The aim here is to find the pressure for which InNi2 (P6_3/mmc) has a mean nearest-neighbour distance of 2.5003 Å, to within 0.0010 Å. Calculations were carried out with VASP 6.6.1 at the r2SCAN level. Runs are available at 0, 1.5, 3, 4.5 and 6 GPa and at no other settings.

Starting at 0 GPa, we obtain 2.5078 Å. The current value is too high. As pressure usually brings the atoms closer together, the appropriate next setting is 3 GPa, and this yields 2.4924 Å.

From the last two runs, a linear estimate puts the target at approximately 1.5 GPa. At 1.5 GPa, the closest available setting, the value is 2.5000 Å. This meets the target within the tolerance, and the search is therefore complete.

The runs discussed in this section are tabulated below in order of execution.

```json
[
  {"pressure (GPa)": 0, "mean nearest-neighbour distance (Å)": 2.5078},
  {"pressure (GPa)": 3, "mean nearest-neighbour distance (Å)": 2.4924},
  {"pressure (GPa)": 1.5, "mean nearest-neighbour distance (Å)": 2.5000}
]
```